The task is to find the biaxial strain in the (010) plane at which AlAuSb4O12 (P2/m) has a strain normal to the plane of 1.12 %, to within 0.20 %. I use PBE in the unnamed plane-wave code for the runs. The workflow only runs at a fixed set of settings, so I can choose among -1.6, -0.8, +0.8 and +1.6 % and no other values.

The first run, at +0.8 %, gives −0.72 %.

The value so far is too low. Since a crystal that is stretched in a plane usually gets thinner across it, I moved to −0.8 %, which gave 0.75 %.

The last step went the right way but not far enough, so I run further on at −1.6 %. It gives 1.52 %.

No setting meets the target. Settings −1.6 % and −0.8 % are neighbours, and 1.12 % falls between their results, yet both miss by more than the tolerance. I report −0.8 % as the closest, at 0.75 %, and note that linear interpolation puts the target near −1.18 %.